Searching films with (10-10) faces for a target ionisation energy

Which of 10 films with (10-10) faces has an ionisation energy of 5.814 eV, within 0.090 eV? We answer this by calculating one candidate at a time with PBE in VASP. All structures come from a preceding relaxation carried out with PBEsol. The table below lists the band gap of each candidate, known from earlier calculations.

\begin{tabular}{lrrr}
\hline
candidate & crystal structure & film & band gap (eV) \\
\hline
SiGe(10-10) & wurtzite & 16.9 Å, H-capped & 0.6 \\
ScGaN2(10-10) & R-3m & 5.4 Å & 0.9 \\
Sn3Se2S(10-10) & P-3m1 & 7.2 Å & 0.7 \\
Ge(10-10) & P6\_3/mmc & 3.5 Å, H-capped & 1.4 \\
CuCl(10-10) & wurtzite & 12.9 Å & 1.2 \\
GaAs(10-10) & wurtzite & 10.4 Å & 1.0 \\
Ge3Sn(10-10) & P-3m1 & 14.4 Å, H-capped & 0.2 \\
HgTe(10-10) & wurtzite & 15.9 Å & 0.2 \\
BN(10-10) & wurtzite & 11.0 Å & 3.8 \\
ZrSiC2(10-10) & P6\_3mc & 14.3 Å & 0.2 \\
\hline
\end{tabular}

Earlier results for films with (10-10) faces show that those with a larger band gap mostly have a higher ionisation energy. This guides the choice of the next candidate.

1. The first candidate is ScGaN2(10-10). Its ionisation energy comes out as 3.491 eV.
2. The value falls short of the target. A candidate with a larger band gap is BN(10-10) (3.8 eV), and its result is 6.425 eV.
3. We are above the target and go to a smaller band gap: the calculation for Ge(10-10), with a band gap of 1.4 eV, yields 4.795 eV.

At this point the protocol stops. The rule we followed, together with the results collected so far, places the band gap of the wanted crystal between 1.4 eV and 3.8 eV. No candidate that remains untried has a band gap in that interval. The nearest value we obtained was 6.425 eV, for BN(10-10).